### Determination of the biaxial strain in the (0001) plane that yields a prescribed in-plane stress in ZrHf4C5 (R-3m)

The biaxial strain in the (0001) plane at which the in-plane stress of ZrHf4C5 (R-3m) reaches 6.87 GPa, within 0.90 GPa, is sought here by calculations with PET-OMat-S in UPET 0.3.1. The settings considered here are restricted to -2, -1, +1 and +2 %.

A first calculation at −2 % gives −10.46 GPa. It is known that more stretching needs more tensile stress. With the current value too low, the calculation was therefore repeated at +1 %, which yielded 4.71 GPa. Although the value moved toward the target, it did not reach it, and the search is continued at +2 %, which gives 9.25 GPa. The search therefore ends without a suitable setting. Although 6.87 GPa is bracketed by the results for +1 % and +2 %, neither is close enough. +1 % comes nearest, giving 4.71 GPa. By linear interpolation, the target would be reached at about +1.5 %.